### Tuning the density of Mn2Fe3Ni3Pt4 (Amm2) by strain along [001] under uniaxial stress

This section asks which strain along [001] under uniaxial stress gives Mn2Fe3Ni3Pt4 (Amm2) a density of 12.78 g/cm³, within 0.01 g/cm³, and answers it with PBE calculations in VASP 6.6.1. Calculations can be done at -3, -1.5, 0, +1.5 and +3 % and at no other setting.

At +3 %, the first run gives 12.65 g/cm³.

It is known that stretching a crystal usually lowers its density. With the current value too low, the search continues at 0 %, which yields 12.78 g/cm³. The result lies close enough to 12.78 g/cm³, so the search stops after two runs.